# Finding the share of Ti replaced by Si at which TiO2 (P4_2/mnm) reaches a given refractive index

In this exercise we look for the share of Ti replaced by Si at which TiO2 (P4_2/mnm) has a refractive index of 2.79, within 0.05. The calculations are done with PBEsol in VASP. Only the settings 0, 25, 50, 75 and 100 % are open to calculation, so the search proceeds over this list alone.

The first run, at 50 %, gives 2.43. The value is below the target. Since one run alone does not show the direction, we try 100 % next and obtain 1.86. A linear estimate from the last two points puts the target at roughly 18 %, so the next run is at 25 %, the nearest setting we can use. It yields 2.64. The straight line through the two latest runs meets the target at about 11 %. Taking the nearest available setting, 0 %, we find 2.82. The result lies within the tolerance, and the search for 2.79 is complete after four runs.